Take 10 crystals with the cubic perovskite structure. We're looking for a mean nearest-neighbour distance of 2.87 Å, to within 0.03 Å. We compute one candidate at a time, with SCAN in VASP 6.6.1. We don't have to calculate the mean atomic mass. It's already known for every candidate:

```
candidate  mean atomic mass (u)
LaAlO3                    42.78
KNbSe3                    73.78
SrSnO3                    50.87
KNbO3                     36.00
BaTiS3                    56.28
CsHgCl3                   87.97
CsPbCl3                   89.29
KNbS3                     45.64
HfPbS3                    96.37
CaSnO3                    41.36
```

In crystals with the cubic perovskite structure, earlier results link the two. A higher mean atomic mass mostly means a larger mean nearest-neighbour distance. We let that steer the choice. For BaTiS3, the mean nearest-neighbour distance is 2.61 Å. That's our starting point. The value is too low, so we move to a higher mean atomic mass. We take KNbSe3 (73.78 u) and get 2.75 Å. The straight line through the last two results hits the target near 88.78 u in mean atomic mass. Of the crystals left, CsPbCl3 is nearest, with 89.29 u. It comes out at 3.05 Å. Too high. So next we want a lower mean atomic mass. That's CsHgCl3, at 87.97 u. It gives 2.88 Å. So this is the crystal we were looking for.